Searching crystals of space group C2/m for a set formation energy

The task was to find, among 12 crystals of space group C2/m, one whose formation energy was -2.72 eV/atom within 0.10 eV/atom. Candidates were calculated one at a time with PBEsol in the unnamed plane-wave code.

The mean nearest-neighbour distance of each candidate was known from earlier calculations:

| candidate | mean nearest-neighbour distance (Å) |
|---|---|
| AlAg | 2.61 |
| Sr4IrSbO8 | 2.13 |
| CaZrCo4Si4 | 2.35 |
| Sr4RhSbO8 | 2.12 |
| Fe5Ni2 | 2.43 |
| Cs2NbW2SbO12 | 2.06 |
| MgNb2O6 | 1.87 |
| TaNbVC3 | 2.13 |
| HfSiO4 | 1.75 |
| TaNbC2 | 2.22 |
| AlIn2Cu3O6 | 1.90 |
| TaNb4Ru5 | 2.63 |

Among crystals of space group C2/m, earlier results had shown that the formation energy was mostly higher where the mean nearest-neighbour distance was larger. We used this to pick candidates.

The first candidate was Sr4RhSbO8, with a formation energy of -2.24 eV/atom.

To bring the value down, we picked AlIn2Cu3O6, with a smaller mean nearest-neighbour distance of 1.90 Å, and obtained -1.45 eV/atom.

Against the rule, the result for AlIn2Cu3O6 was further from the target. Factors other than the mean nearest-neighbour distance played a part, and the search went on. To bring the value down, we picked HfSiO4, with a smaller mean nearest-neighbour distance of 1.75 Å, and obtained -3.06 eV/atom.

The linear estimate pointed to a mean nearest-neighbour distance of about 1.78 Å. Among the remaining candidates, MgNb2O6 was nearest with 1.87 Å, and it gave -2.73 eV/atom.

The target of -2.72 eV/atom was met by MgNb2O6, which gave -2.73 eV/atom.